Goal: find one of 10 crystals that contain thallium with a Young's modulus of 31 GPa, within 3 GPa. Candidates are calculated one by one with PBEsol in VASP.

Earlier calculations provide the volume per atom for all candidates, as listed here.

```
candidate              volume per atom (Å³)
InTlPt (half-Heusler)                 22.72
Y3Zn2Tl (P-3m1)                       23.40
LuTlTe2 (R-3m)                        32.02
AlTlAsP (R3m)                         24.87
GaTlTe2 (I4/mcm)                      29.47
CsTiTlCl6 (P3m1)                      27.78
KTlBr2 (P-3m1)                        35.39
LiTlSe2 (I-42d)                       26.78
Y2TlAg (Heusler)                      24.67
TlCuTe2 (I-42d)                       30.63
```

Among crystals that contain thallium, a larger volume per atom mostly goes with a lower Young's modulus. Earlier results show this, and the search uses it.

1. First candidate: CsTiTlCl6. Result: 14 GPa.
2. This falls short. The next candidate, AlTlAsP, has a smaller volume per atom of 24.87 Å³. Its result is 81 GPa.
3. Linear estimate: a volume per atom of about 27.04 Å³. Nearest remaining candidate: LiTlSe2 (26.78 Å³). Result: 30 GPa.

This crystal meets the target of 31 GPa. The search ends here.